For GaInTe2 (I222), the biaxial strain in the (001) plane giving a volume per atom of 30.87 Å³ within 0.07 Å³ is located with PBE calculations in GPAW. Calculations can be carried out only at -4.5, -3, -1.5 and 0 %.

The calculation at -4.5 % yields 29.58 Å³.

It is known that stretching a crystal usually gives it more volume. With the current value too low, -1.5 % was therefore chosen next, and 30.38 Å³ was obtained.

A straight line through the last two runs reaches the target at about +0.3 %. The nearest available setting is 0 %, which gives 30.92 Å³.

This result lies within the tolerance of the target value, so no further runs were made.